Among 9 crystals that contain magnesium, the task is to identify a crystal whose band gap equals 8.0 eV within 0.2 eV. Each candidate in turn is calculated with r2SCAN in the unnamed plane-wave code. Earlier calculations give the formation energy for each candidate, as shown in the following table.

```
candidate            formation energy (eV/atom)
CaMg5N4 (C2)                            -0.8493
Mg2ZnCdSe4 (P4/mmm)                     -0.9985
MgCd2Se3 (P3m1)                         -0.9947
Mg5TeSe3S (Imm2)                        -1.4046
Mg2ZrHfO6 (Fm-3m)                       -2.7540
MgTiO3 (C2/m)                           -3.1824
NaMgF3 (Pnma)                           -3.5121
MgHfO3 (R-3)                            -3.4143
MgGe2TeO6 (Fm-3m)                       -1.1746
```

Earlier results suggest a useful rule for crystals that contain magnesium: where the formation energy is higher, the band gap is mostly smaller. The search followed this rule in choosing candidates.

For Mg5TeSe3S, the first candidate, the band gap is 2.4 eV. As this is below the target, the next candidate is NaMgF3, whose formation energy of -3.5121 eV/atom is lower. Its calculation yields 8.0 eV. This crystal therefore meets the target of 8.0 eV, and no further candidates need to be examined.